At which share of C replaced by Si does the lattice parameter a of C (diamond) reach 4.410 Å, within 0.090 Å? We answer this with calculations using PBE in the unnamed code. Runs are available at 0, 50, 87.5 and 100 % and at no other settings.

The first run, at 0 %, gives 3.572 Å. The value from the first run, made at the end of the range, is too low. The remaining settings all lie on one side, so 87.5 % comes next. It yields 5.195 Å. A straight line through the last two runs reaches the target at about 45 %. The nearest available setting is 50 %, which gives 4.380 Å. This lies within the tolerance, so we are done.